To find a band gap of 4.47 eV, within 0.20 eV, among 10 crystals that contain aluminium, we calculate the band gap of single candidates in turn, with r2SCAN in GPAW. The atomic positions and cell shapes come from an earlier relaxation with PBEsol. Each candidate's mean atomic mass is already available. The table below collects these values.

```
candidate  structure  mean atomic mass (u)
Al2InAs2P      I-4m2                    58
Al4CO4        Cmc2_1                    20
Al3P2N          P3m1                    26
LaYAl2O6         R32                    38
Zn2Al3           P-1                    42
Al2CoO4       spinel                    25
Al3Ga2          Immm                    44
GaAl3N4           Cm                    26
ScAl4BN6        P3m1                    21
Al2CuRu       P4/mmm                    55
```

A useful guide comes from earlier results for crystals that contain aluminium. Those with a higher mean atomic mass mostly have a smaller band gap, so we pick candidates with this in mind. The search opens with Al2CuRu. Its band gap is 0.00 eV. The result is below the target. We therefore try Al2CoO4, with a lower mean atomic mass of 25 u, and obtain 2.27 eV. This is too low, so we turn to a crystal with a lower mean atomic mass: Al4CO4, whose mean atomic mass is 20 u. It gives 4.34 eV. This value is within the tolerance, so this crystal is the one we wanted.